The question for Ge7Sn (P3m1) is which biaxial strain in the (0001) plane gives a density of 5.35 g/cm³ within 0.02 g/cm³. Runs with PBEsol in GPAW settle it. The available runs cover -1.5, 0, +1.5 and +3 % and no other settings.

At +1.5 %, the first result is 5.22 g/cm³. The value so far is too low. Since stretching a crystal usually lowers its density, the next run moves to 0 %. It gives 5.35 g/cm³. The result is close enough to 5.35 g/cm³, and no further runs are needed.